The runs below search for the pressure that gives CaCu2O2 (I4_1/amd) a minimum direct gap of 1.16 eV, allowing 0.03 eV either way. They were done with PBE in Quantum ESPRESSO. The data set contains runs for 0, 5, 10, 15 and 20 GPa, and for no other settings.

At 0 GPa, the first calculation gives 1.53 eV.

The first run used a setting at one end of the available range, and its value came out too high. Only settings on one side of it remain, so the next run uses 5 GPa. It gives 1.31 eV.

Drawing a straight line through the last two results puts the target near 8.4 GPa. The closest setting that can be used is 10 GPa, and it gives 1.16 eV.

Since this falls within the tolerance, the search is complete.